Which of the crystals that contain indium has the wanted Young's modulus

Find which of 12 crystals that contain indium has a Young's modulus within 7.00 GPa of 115.36 GPa. Each candidate is calculated in turn, using PET-OMat-S in UPET.

From earlier calculations, the mean nearest-neighbour distances of the candidates are as follows.

| candidate | structure | mean nearest-neighbour distance (Å) |
|---|---|---|
| In3AsPN | P3m1 | 2.401 |
| In2CuAu | P-3m1 | 2.698 |
| AlGaIn4As3P3 | Cm | 2.506 |
| VInC2 | P6_3mc | 1.962 |
| Ga2In2Sb3As | Cm | 2.644 |
| AlInP2 | P3m1 | 2.430 |
| Sc5In2N7 | I4/mmm | 2.253 |
| Al2GaInSb2As2 | Fmm2 | 2.583 |
| ZnInSiN3 | Cc | 1.863 |
| ZnIn2Te2Se2 | Fmm2 | 2.604 |
| AlGa4InP6 | Cm | 2.394 |
| YAlIn2N4 | Cm | 2.049 |

We are guided by earlier results for crystals that contain indium: where the mean nearest-neighbour distance is larger, the Young's modulus is mostly lower. Candidate 1 is AlInP2, with a Young's modulus of 96.22 GPa. The value is too low. Moving to a smaller mean nearest-neighbour distance, AlGa4InP6 (2.394 Å) gives 110.77 GPa. We have found the crystal matching 115.36 GPa, after two runs.